The question is at which thickness of a film with (10-10) faces the mean nearest-neighbour distance of Nb2AlC (P6_3/mmc) reaches 2.286 Å, within 0.001 Å. Calculations with r2SCAN in the unnamed plane-wave code answer it. Runs are available only at 5.4, 8, 10.7 and 13.4 Å.

The first run, at 13.4 Å, gives 2.318 Å. The starting setting was the most extreme one available. Its value exceeded the target. Settings on the far side do not exist, so the search moved the other way. With 8 Å, the value is 2.289 Å. The result is closer but not yet there. A run further on, at 5.4 Å, gives 2.286 Å. The target of 2.286 Å is reached within the tolerance. The search ends here after three runs.